Target: an in-plane stress of -2.9 GPa for Sr6ZnRu2O12 (C2/m), within 0.6 GPa. Setting varied: biaxial strain in the (001) plane. Each run is calculated with PET-OMAD-S+D3(BJ) in UPET. The set of permitted settings is limited to -2.4, -1.2, +1.2 and +2.4 %.

At -2.4 %, the first run yields -6.9 GPa. The result is too low, and because more stretching needs more tensile stress, the search moves to +1.2 %. This run gives 2.6 GPa. The last two runs define a straight line that meets the target at about -0.9 %. The nearest possible setting, -1.2 %, yields -3.2 GPa. With this result inside the tolerance, the workflow finishes after three runs.